Tuning the band gap of AlB3N4 (Pm) through the strain along [100] under uniaxial stress

To find the strain along [100] under uniaxial stress at which AlB3N4 (Pm) attains a band gap of 5.23 eV, within 0.01 eV, we performed a series of GLLB-SC calculations with GPAW. Prior to these calculations, the crystal structures were relaxed with rev-vdW-DF2. Since runs are possible only at -2, -1, 0, +1 and +2 %, the answer is restricted to these values.

We began at 0 %, where the calculation yields 5.14 eV. The value is below the target, but a single point cannot reveal which way to move, so a further calculation at +2 % was performed. It gives 5.30 eV.

The straight line defined by the last two results crosses the target at approximately +1.1 %, so the next run was made at +1 %, the nearest available setting. It yields 5.23 eV. The result is thus within the tolerance, and the search concluded after three runs in total.

A complete record of the runs discussed above is given in the table that follows, in the order of their execution.

<table>
<tr><th>strain (%)</th><th>band gap (eV)</th></tr>
<tr><td>0</td><td>5.14</td></tr>
<tr><td>2</td><td>5.30</td></tr>
<tr><td>1</td><td>5.23</td></tr>
</table>